Target: a maximum atomic spin moment of 2.20 μB, within 0.07 μB. Candidates: 11 crystals of the NiAs type. Method: PBEsol in FLEUR MaX-R8.1, one candidate per run.

The table lists the density of states near the Fermi level for each candidate, taken from earlier calculations.

```
candidate,DOS within 0.2 eV of the Fermi level (states/eV per atom)
CoCu,0.961
MnS,0.378
FeSe,1.064
MnP,0.774
MnBi,0.484
FeSb,0.872
MnAs,0.707
CrS,0.754
VSe,0.967
CrAs,0.611
FePd,0.763
```

For crystals of the NiAs type, earlier results show density of states near the Fermi level and maximum atomic spin moment mostly moving in opposite directions. A higher density of states near the Fermi level therefore points to a smaller maximum atomic spin moment. The search starts with MnAs, which gives 2.44 μB. Since the result lies above the target, MnP comes next, with a higher density of states near the Fermi level of 0.774 states/eV per atom. Its value is 1.17 μB. By a linear estimate from the last two results, the target lies near a density of states near the Fermi level of 0.720 states/eV per atom. The closest candidate left is CrS (0.754 states/eV per atom), which yields 2.20 μB. This is the crystal the search was looking for.